Locating a wanted formation energy among crystals of space group P-6m2 that contain sulfur

Calculations with rVV10 in the unnamed plane-wave code search 9 crystals of space group P-6m2 that contain sulfur for a formation energy of -0.18 eV/atom, within 0.02 eV/atom, one candidate at a time. The following table reports the volume per atom of each candidate as known from earlier calculations.

```
candidate  volume per atom (Å³)
TaFeSe2S2                 19.79
HgPbS2                    33.00
MgPbS2                    29.87
NbMo2SnS8                 20.02
TaSnS4                    21.57
TaMoS4                    19.31
ZnPbS2                    28.30
BeHgS2                    20.16
NbRuS4                    19.12
```

Among crystals of space group P-6m2 that contain sulfur, a larger volume per atom mostly goes with a higher formation energy, as earlier results show. The search uses this to pick candidates. We begin with NbRuS4 and obtain -0.72 eV/atom. Too low, so we pick a crystal with a larger volume per atom. The choice is MgPbS2, at 29.87 Å³, which gives -0.85 eV/atom. Against expectation, MgPbS2 lands further from the target. The volume per atom alone does not govern the result, so we keep searching. Since the value is too low, the search moves to HgPbS2, whose volume per atom is larger at 33.00 Å³. Its result is -0.17 eV/atom. This meets the target of -0.18 eV/atom, so this crystal is the one sought.